## Adjusting the biaxial strain in the (0001) plane to set the mean nearest-neighbour distance of Sb2Te2Se (R-3m)

In this section, the biaxial strain in the (0001) plane was sought at which the mean nearest-neighbour distance of Sb2Te2Se (R-3m) reached 2.9921 Å to within 0.0010 Å. The runs were made with LDA in SIESTA. No settings other than -0.75, 0, +0.75 and +1.5 % could be used for the runs.

The first run, at 0 %, gave 2.9853 Å.

The value obtained so far was too low. Since stretching a crystal usually moves its atoms apart, the next run used +0.75 %, which gave 2.9919 Å.

With this value inside the tolerance, the search was complete after two runs.